Using Quantum ESPRESSO 7.5 with PBE, we calculate the formation energy of 8 crystals that contain barium one by one until one comes to -0.838 eV/atom, within 0.100 eV/atom.

Known values of the volume per atom, from earlier calculations, are as follows:

<table>
<tr><th>candidate</th><th>volume per atom (Å³)</th></tr>
<tr><td>Ba2SnPbO6 (I4/m)</td><td>15.584</td></tr>
<tr><td>BaSrHf2O6 (P4_2/mcm)</td><td>14.388</td></tr>
<tr><td>Ba2CaHf3O9 (Amm2)</td><td>14.638</td></tr>
<tr><td>BaAlSi (P-6m2)</td><td>27.874</td></tr>
<tr><td>BaSnB2O6 (R-3)</td><td>13.246</td></tr>
<tr><td>BaTiAl2O6 (R32)</td><td>11.192</td></tr>
<tr><td>BaHfZn2 (P4/mmm)</td><td>23.878</td></tr>
<tr><td>BaHf2PbO6 (I-42m)</td><td>14.581</td></tr>
</table>

Earlier results for crystals that contain barium show that those with a larger volume per atom mostly have a higher formation energy. This guides the choice of candidates. The first result, for BaTiAl2O6, is -2.645 eV/atom. This is too low, so the next candidate has a larger volume per atom: BaHfZn2, with 23.878 Å³. It gives -0.047 eV/atom. To bring the value down, the next candidate has a smaller volume per atom. This is Ba2SnPbO6 at 15.584 Å³, giving -1.869 eV/atom. The search ends without a match. From the results so far and the rule that guided the search, the wanted crystal should have a volume per atom between 15.584 Å³ and 23.878 Å³, but none of the untried candidates lies in that range. The closest result was that of BaHfZn2, at -0.047 eV/atom.